**Target minimum direct gap for BiVO4 (P4/nbm): search over biaxial strain in the (001) plane**

The search looks for the biaxial strain in the (001) plane that brings the minimum direct gap of BiVO4 (P4/nbm) to 1.272 eV within 0.006 eV, using PBEsol calculations in GPAW 26.7.0. Each run must use one of the following settings: -2, -1, 0, +1 and +2 %.

A first run at 0 % yields 1.304 eV. This is too high, and one run does not show which way to go, so a second run is made at +2 %. It gives 1.374 eV. From a straight line through the last two results, the target lies near -0.9 %. At -1 %, the closest available setting, the result is 1.273 eV. With this result inside the tolerance, the search for 1.272 eV is complete.